At what biaxial strain in the (001) plane does Si3Sn (P-4m2) have a band gap of 0.87 eV, within 0.01 eV? Calculations with HSE06@PBE in GPAW answer this. Structural relaxation preceded these calculations and was done with PBE. Calculations are available only at the following settings: -0.8, 0, +0.8 and +1.6 %.

The search begins at 0 %, with a result of 0.77 eV. This is too low. A single run does not show which way to go, so a second run is made at +0.8 %. It gives 0.86 eV. With that, the result lies within the tolerance, and the search stops after two runs.